**Which of the crystals that contain tungsten has the required maximum zone-centre phonon frequency without LO shift**

Our task is to find, among 13 crystals that contain tungsten, a crystal whose maximum zone-centre phonon frequency without LO shift equals 597 cm⁻¹ within 20 cm⁻¹. Calculations with r2SCAN in the unnamed plane-wave code are carried out for one candidate at a time. Earlier work has established the volume per atom of all candidates. The values are as follows.

```
candidate	structure	volume per atom (Å³)
WMoSi2Ge2	P4/mmm	14.201
ZrW3N4	Pm-3m	10.563
WMoSiC	P3m1	12.515
PtIrW2	Pmm2	15.033
Nb3Al2W3	R32	16.318
NbW2C3	P-6m2	10.765
Ti3WO8	Immm	10.682
TiNiWMo	F-43m	14.504
Nb2W3	I4/mmm	16.609
TiW	Cmmm	15.998
AlWS4	C2/m	18.998
AgIr2W	P4/mmm	15.389
Rh2WMo	P4/mmm	14.559
```

Earlier results for crystals that contain tungsten show that those with a larger volume per atom mostly have a lower maximum zone-centre phonon frequency without LO shift. This guides the choice of the next candidate.

The first candidate is NbW2C3. Its maximum zone-centre phonon frequency without LO shift comes out as 714 cm⁻¹.

Too high a value calls for a larger volume per atom. The next candidate is WMoSiC, at 12.515 Å³, and it yields 606 cm⁻¹.

This crystal is therefore the one sought, and the search ends here.